## Selecting from crystals of space group P2_1/c by their band gaps

This section searches 10 crystals of space group P2_1/c for one with a band gap of 0.9 eV, to within 0.1 eV. Candidates are calculated one at a time with vdW-DF-C09 in SIESTA 5.4.2. Earlier calculations give the volume per atom for each candidate, as shown in the following table.

```
candidate,volume per atom (Å³)
Sr2ZnWO6,12.43
HfO2,11.35
Sr2TaBiO6,14.87
Na2CuF4,12.19
Ca2TaBiO6,13.86
Ca2ZnWO6,11.61
Ba2TaBiO6,15.65
Na2PdF4,13.81
BiSe,30.17
WO2,9.95
```

Among crystals of space group P2_1/c, earlier results show that those with a larger volume per atom mostly have a smaller band gap. This trend guided the choice of candidates. The first calculation is made for Sr2ZnWO6 and gives 3.0 eV. With the result too high, Ba2TaBiO6 is chosen next for its larger volume per atom of 15.65 Å³. It gives 0.0 eV. By a linear estimate from the last two runs, the target lies at a volume per atom of about 14.68 Å³. The calculation for the nearest remaining candidate, Sr2TaBiO6 with 14.87 Å³, gives 0.0 eV. With the result too low, Na2PdF4 is chosen next for its smaller volume per atom of 13.81 Å³. It gives 0.9 eV. This crystal therefore meets the target of 0.9 eV, and no further candidates need to be examined.